This search looks among 11 films with (100) faces for a net spin moment per atom of 1.360 μB within 0.080 μB. Candidates are taken one by one, and each is calculated with r2SCAN in VASP. The crystal structures used here had been relaxed beforehand with PBEsol. From earlier calculations we already know the density of states near the Fermi level of every candidate, as the following table shows.

```
candidate         crystal structure                     film  DOS within 0.2 eV of the Fermi level (states/eV per atom)
CoNi2Cu2Rh(100)                   –  12 Å, Rh at the surface                                                      0.830
VO2(100)                   P4_2/mnm                   11.3 Å                                                      0.330
Co2Ru(100)                        –   9 Å, Co at the surface                                                      1.168
Co5Ru(100)                     C2/m                   12.2 Å                                                      0.794
MnGaNi2(100)                 I4/mmm                    3.7 Å                                                      0.562
Fe5Ni2(100)                    C2/m                   12.2 Å                                                      0.800
Hf3TiTa2Si4(100)                  –  14 Å, Ti at the surface                                                      0.526
FeNi3(100)                     Pmmn                    4.0 Å                                                      0.950
Ti2V2CN(100)                   C2/m                    6.8 Å                                                      0.657
ZrFe2Si2(100)                I4/mmm                    3.8 Å                                                      0.576
Mn2Fe2Co(100)                  C2/m                   11.5 Å                                                      0.818
```

Earlier results for films with (100) faces show that those with a higher density of states near the Fermi level mostly have a larger net spin moment per atom, and we use this to guide the choice.

The search begins with Hf3TiTa2Si4(100), for which the net spin moment per atom is 0.148 μB. Since the result is below the target, the next candidate should have a higher density of states near the Fermi level. We choose CoNi2Cu2Rh(100) (0.830 states/eV per atom), which gives 0.594 μB. Because the last result is too low, the next choice is FeNi3(100), a crystal with a higher density of states near the Fermi level (0.950 states/eV per atom). It gives 1.311 μB. That is within the tolerance, so the search ends with this crystal.